Which pressure brings the lattice parameter a of Ni3Cu3Sn2 (Pm) to 4.510 Å, within 0.005 Å? Calculations with PBEsol, carried out in VASP 6.6.1, settle this. The available runs are limited to 0, 2.5, 5 and 10 GPa.

We begin at 5 GPa. The result is 4.551 Å.

The current value is too high. Since pressure usually shortens the lattice parameters, the setting should move accordingly. The next run uses 10 GPa. Its value is 4.507 Å.

This value is close enough to the target of 4.510 Å. No further run is needed.